The aim is to find, among 8 crystals of space group F-43m that contain oxygen, one whose minimum direct gap equals 3.1 eV within 0.1 eV. Candidates are calculated one at a time with LAK, using VASP 6.6.1. The crystal structures had been relaxed with r2SCAN before these calculations. For each candidate, the mean atomic mass is available in advance, as listed below.

```
candidate   mean atomic mass (u)
NaLaHfSnO6                 55.51
NaLaHfTiO6                 48.43
LaTiAlPbO6                 51.70
LaAlSnPbO6                 58.78
LaHfAlPbO6                 64.76
NaLaHfPbO6                 64.36
NaLaZrHfO6                 52.76
LaZrAlPbO6                 56.03
```

Earlier results for crystals of space group F-43m that contain oxygen show that those with a higher mean atomic mass mostly have a larger minimum direct gap. This guides the choice of candidates.

The calculation begins with NaLaZrHfO6 and yields 3.5 eV.

This is above the target, so a crystal with a lower mean atomic mass is next: NaLaHfTiO6, with 48.43 u. It gives 3.1 eV.

This crystal is therefore the one sought, found after two runs.